We want to find which of 12 crystals of space group C2 has a band gap of 1.1 eV, within 0.1 eV. We calculate the band gap for one candidate at a time with PBEsol in Quantum ESPRESSO.

Each candidate's mean nearest-neighbour distance is known from earlier calculations. The values are as follows.

| candidate | mean nearest-neighbour distance (Å) |
|---|---|
| AlIn4SbAs2P2 | 2.5116 |
| YSc2AlN4 | 2.1511 |
| Cs2GePbO4 | 2.1542 |
| CdHgSnSe2S2 | 2.4928 |
| Sc2Cu2SeS3 | 2.3356 |
| W2MoSiGe5 | 2.6075 |
| AlBN2 | 1.5571 |
| NaLi2AgH8N4 | 1.3119 |
| HfCoNiSi2 | 2.3455 |
| Si4Ge | 2.3599 |
| AgAsO2 | 1.9040 |
| TiWO5 | 1.8412 |

For crystals of space group C2, earlier results link a larger mean nearest-neighbour distance to a smaller band gap in most cases, and this guides the choice. The first candidate is W2MoSiGe5, and its band gap is 0.0 eV. To raise the result, we look for a crystal with a smaller mean nearest-neighbour distance. Cs2GePbO4, at 2.1542 Å, gives 2.5 eV. The last two results suggest, by a straight line, a mean nearest-neighbour distance of about 2.4080 Å for the target. Among the candidates left, Si4Ge (2.3599 Å) is nearest, and its result is 0.5 eV. We fit a straight line to the last two results and obtain a mean nearest-neighbour distance of about 2.2982 Å for the target. The closest remaining candidate, Sc2Cu2SeS3 with 2.3356 Å, gives 1.1 eV. That is close enough to 1.1 eV, and the search ends with this crystal.